For SiO2 (C2), which strain along [100] under uniaxial stress gives a mean nearest-neighbour distance of 1.5947 Å? A result within 0.0005 Å counts. We find out with Vashishta in LAMMPS. Pick from -2, -1, 0, +1 and +2 %. Those are the only settings we can run.

Our first setting is +2 %. It gives 1.5970 Å. The last value was too high. Since stretching a crystal usually moves its atoms apart, the right move is toward +1 %. The result there is 1.5950 Å. That falls within the tolerance. We are done after two runs.